**Finding a crystal with a chosen elastic constant C12 among crystals of space group R3m that contain silver**

Which of 9 crystals of space group R3m that contain silver has an elastic constant C12 of 107 GPa, within 3 GPa? To answer this, the elastic constant C12 is calculated for one candidate at a time with SevenNet-l3i5 in SevenNet. For each candidate, the formation energy is already known from previous calculations and is tabulated below.

```
candidate	formation energy (eV/atom)
YAgTeS	-1.0680
AgPd2Sn	-0.3498
YTaCu8Ag2	-0.0779
AlNiAg	-0.0775
Co3Ag3Sn2	0.1655
Al2Cu2Ag	-0.0871
Cu2AgPt	0.0061
Li4CuAgSb2	-0.4283
InNiAg2Au	0.0761
```

Among crystals of space group R3m that contain silver, a higher formation energy has mostly gone with a higher elastic constant C12 in earlier results, and the choice of candidates is guided by this. The first candidate is Cu2AgPt, with an elastic constant C12 of 169 GPa. The value is too high. A crystal with a lower formation energy is taken next, Li4CuAgSb2 (-0.4283 eV/atom), and gives 40 GPa. A straight line through the last two results puts the target at a formation energy of about -0.2027 eV/atom. Of the candidates left, Al2Cu2Ag comes closest (-0.0871 eV/atom), and it gives 87 GPa. That falls short, so the next candidate is AlNiAg, with a higher formation energy of -0.0775 eV/atom. The calculation gives 106 GPa. The crystal sought has therefore been found, after four runs.